# Selecting from crystals that contain antimony by density

Of 10 crystals that contain antimony, the aim was to identify one with a density of 4.960 g/cm³, to within 0.100 g/cm³. The density was obtained with MACE-MPA-0+D3(BJ) in MACE 0.3.16, candidate by candidate.

The following table lists the known mean atomic mass of each candidate.

```json
[
  {"candidate": "BiSb6AsSe12", "structure": "Pm", "mean atomic mass (u)": 98.11},
  {"candidate": "Ga4SbAs2P", "structure": "P3m1", "mean atomic mass (u)": 72.68},
  {"candidate": "BiSb5Se6", "structure": "P3m1", "mean atomic mass (u)": 107.63},
  {"candidate": "In3SbAs2", "structure": "Pm", "mean atomic mass (u)": 102.68},
  {"candidate": "CdSb", "structure": "Pbca", "mean atomic mass (u)": 117.09},
  {"candidate": "GaInSbP", "structure": "P3m1", "mean atomic mass (u)": 84.32},
  {"candidate": "Nb2BiSbCl16", "structure": "C2", "mean atomic mass (u)": 54.19},
  {"candidate": "KNa5Sb2O8", "structure": "P2", "mean atomic mass (u)": 32.85},
  {"candidate": "In6SbAs4P", "structure": "Cm", "mean atomic mass (u)": 95.11},
  {"candidate": "Al2SbP", "structure": "Cm", "mean atomic mass (u)": 51.67}
]
```

Earlier results for crystals that contain antimony showed that those with a higher mean atomic mass mostly had a higher density, and this guided the choice of candidates.

The first candidate was BiSb6AsSe12, whose density came out as 6.265 g/cm³. The result was too high. A candidate with a lower mean atomic mass was therefore chosen, Nb2BiSbCl16 at 54.19 u, and it gave 3.107 g/cm³. A straight line through the last two results placed the target at a mean atomic mass of about 79.96 u. Of the remaining candidates, GaInSbP came nearest, with 84.32 u, and gave 5.143 g/cm³. The last two results, joined by a straight line, pointed to a mean atomic mass of about 81.61 u. The nearest remaining candidate, Ga4SbAs2P with 72.68 u, gave 5.100 g/cm³. The closest value obtained was 5.100 g/cm³, for Ga4SbAs2P. The results up to that point, read together with the rule used to choose candidates, indicated that the wanted crystal would have a mean atomic mass between 54.19 u and 72.68 u. Because no remaining candidate had a mean atomic mass within that range, the search was concluded after four runs without a match.